### What biaxial strain in the (001) plane gives CsCl (CsCl type) the band gap we want?

The question here is which biaxial strain in the (001) plane brings the band gap of CsCl (CsCl type) to 5.040 eV, within 0.008 eV. We answer it with revPBE calculations in SIESTA. Runs are possible at 0, +0.5, +1 and +1.5 %, and at no other settings.

The search opens at 0 %, with a result of 5.136 eV. The opening run sat at one end of the range of settings, and its value was too high. With only one direction left to explore, we move to +0.5 %, which produces 5.085 eV.

The linear estimate from the last two runs is about +0.94 %. The nearest setting to that is +1 %, and the run there gives 5.035 eV. With this result inside the tolerance, the search is complete after three runs.